Calculations with PBEsol in GPAW are used to search 12 crystals of space group P2/m for one with a volume per atom of 14.35 Å³, within 0.70 Å³. Only one candidate is calculated at a time. The search is guided by the mean atomic mass, which is known for each candidate and given in the table below.

| candidate | mean atomic mass (u) |
|---|---|
| TaPt2SnTe8 | 143 |
| Ti4Si3Ge | 44 |
| MnGaSe2I | 82 |
| NbVMo2 | 84 |
| WMo | 140 |
| SiGe3O8 | 31 |
| WGe4SnO8 | 52 |
| Y2ScAlN4 | 38 |
| Pb4Te2SeS | 149 |
| Al2GaTl | 82 |
| TiNbMo2 | 83 |
| MnFeB8 | 20 |

For crystals of space group P2/m, earlier results indicate that the volume per atom is mostly larger where the mean atomic mass is higher. This trend is used in choosing the next candidate. The first candidate is Al2GaTl, and its volume per atom is found to be 19.95 Å³. Since the result exceeds the target, the next candidate should have a lower mean atomic mass. Ti4Si3Ge is chosen (44 u), and 14.59 Å³ is obtained. The crystal sought has thus been found, after two runs.